Adjusting share of Os replaced by Ru to reach a target maximum zone-centre vibration frequency for TiOs (CsCl type)

I want the share of Os replaced by Ru that brings the maximum zone-centre vibration frequency of TiOs (CsCl type) to 284.03 cm⁻¹, within 0.60 cm⁻¹, and I find it through PET-OMAD-S calculations in UPET 0.3.1. The workflow only runs at a fixed set of settings, so I can choose among 0, 33.3, 66.7 and 100 % and no other values.

At 100 %, the first calculation yields 268.50 cm⁻¹.

Run one was made at the extreme setting and fell short of the target. With the remaining settings all on one side, 66.7 % came next. Its result was 277.36 cm⁻¹.

A straight line through the last two runs reaches the target at about 42 %. The nearest available setting is 33.3 %, which gives 282.94 cm⁻¹.

That moved toward the target without reaching it. I continue in the same direction to 0 % and get 285.84 cm⁻¹.

Neither 0 % nor 33.3 % is close enough, although the target of 284.03 cm⁻¹ lies between their results and no setting sits between them. The better of the two is 33.3 % at 282.94 cm⁻¹. Drawing a straight line between the two results, I estimate about 21 %.